The goal is a volume per atom of 15.08 Å³ for HfTiSi4 (Amm2), with a tolerance of 0.02 Å³, and the setting we vary is the biaxial strain in the (010) plane. Each run is a PBE calculation in VASP. The set of possible runs is limited to -1.5, -1, -0.5 and 0 %.

We start at 0 % and get 15.38 Å³. The value so far is too high. We know that stretching a crystal usually gives it more volume, so the next setting should lie on the side that corrects this. That points to −1 %, which gives 15.18 Å³.

A straight line through the last two results hits the target at roughly −1.50 %. The nearest setting to that is −1.5 %, which gives 15.08 Å³. Since this is within the tolerance of the target value, there is no need for another run.